Setting the ionisation energy of WS2 (single layer) by varying the share of W replaced by Mo

Calculations with PBE in GPAW are used to find the share of W replaced by Mo at which the ionisation energy of WS2 (single layer) equals 5.95 eV within 0.01 eV. Only the settings 0, 25, 50, 75 and 100 % are available for calculation, and no values in between can be run.

Starting at 75 %, the result is 5.91 eV. The value is too low. One run gives no direction, so the next run is at 50 %, giving 5.85 eV.

Drawing a straight line through the last two results puts the target near 92 %. The run at 100 %, the nearest setting, gives 5.95 eV. That result is within the tolerance, and the search stops after three runs.